This section looks for a Young's modulus of 324.37 GPa among 13 crystals that contain hafnium, with a tolerance of 10.00 GPa. Calculations use PET-OMat-S in UPET 0.3.1 and are done one by one.

For each candidate, the formation energy from earlier calculations is shown in the table.

```
candidate,formation energy (eV/atom)
Hf3Ti2N5 (Immm),-1.785
HfPd5 (F-43m),-0.394
Zr3Hf3C2N2 (R-3),-1.097
HfTiTaAl9 (Fmm2),-0.360
Hf3Ti3Cr2N8 (Immm),-1.440
Zr2HfTi2N5 (Immm),-1.765
HfZn2 (cubic Laves),-0.225
Y2Zr3Hf2Ti (Fmm2),0.115
ZrHfTi2Cr8 (P3m1),-0.071
ZrHfAl2Fe2 (P-62m),-0.382
HfTiN2 (C2/m),-1.789
HfNbC2 (P4/mmm),-0.779
ZrHfTi2N4 (P2/m),-1.766
```

Earlier data on crystals that contain hafnium show a trend. A higher formation energy mostly comes with a lower Young's modulus.

1. Y2Zr3Hf2Ti is calculated first. The Young's modulus is 106.72 GPa.
2. To bring the value up, a crystal with a lower formation energy is chosen. This is Hf3Ti3Cr2N8 (-1.440 eV/atom), which gives 325.35 GPa.

This crystal matches the target. No further candidates are needed.